For SiGeSn2 (P-4m2), the biaxial strain in the (001) plane that gives a volume per atom of 27.98 Å³ within 0.03 Å³ is determined with PBEsol, using GPAW 26.7.0. Calculations can be carried out at -1, -0.5, 0, +0.5 and +1 % and at no other settings.

At 0 %, a value of 27.69 Å³ is obtained in the first run. The value obtained so far is too low. Since stretching a crystal usually gives it more volume, +1 % was run next, and 27.98 Å³ was obtained. This is within the tolerance, and the search ends after two runs.